### Which of the crystals of four elements reaches a target formation energy

The target is a formation energy of -0.3862 eV/atom, with a tolerance of 0.0800 eV/atom. We compute candidates from 11 crystals of four elements one after the other, using optB88-vdW in SIESTA. For each candidate, the mean nearest-neighbour distance is known from earlier calculations. The table lists these values.

<table>
<tr><th>candidate</th><th>structure</th><th>mean nearest-neighbour distance (Å)</th></tr>
<tr><td>Zn2Cd3HgSe6</td><td>P3m1</td><td>2.5929</td></tr>
<tr><td>VAl2SbO8</td><td>P3m1</td><td>1.7473</td></tr>
<tr><td>ReWMoO9</td><td>P3m1</td><td>1.8891</td></tr>
<tr><td>LiLaZn4Ge4</td><td>P4mm</td><td>2.6503</td></tr>
<tr><td>TiNbV2O8</td><td>Immm</td><td>1.9637</td></tr>
<tr><td>HfNbSiGe</td><td>P2_1/m</td><td>2.6016</td></tr>
<tr><td>Hf2TiNbSe8</td><td>Cmm2</td><td>2.5604</td></tr>
<tr><td>Zr2HfMoC4</td><td>Cm</td><td>2.2719</td></tr>
<tr><td>ZnCdSnO4</td><td>Imma</td><td>2.0785</td></tr>
<tr><td>GaInTeSe2</td><td>Cm</td><td>2.6968</td></tr>
<tr><td>AlGaIn4P6</td><td>P3m1</td><td>2.4966</td></tr>
</table>

Earlier results for crystals of four elements show that those with a larger mean nearest-neighbour distance mostly have a higher formation energy. This guides the choice of the next candidate.

For Hf2TiNbSe8, the first candidate, we obtain a formation energy of -1.0654 eV/atom.

Too low. Next comes GaInTeSe2, with a larger mean nearest-neighbour distance of 2.6968 Å. We obtain -0.3944 eV/atom.

That is within the tolerance, so the search has found its crystal.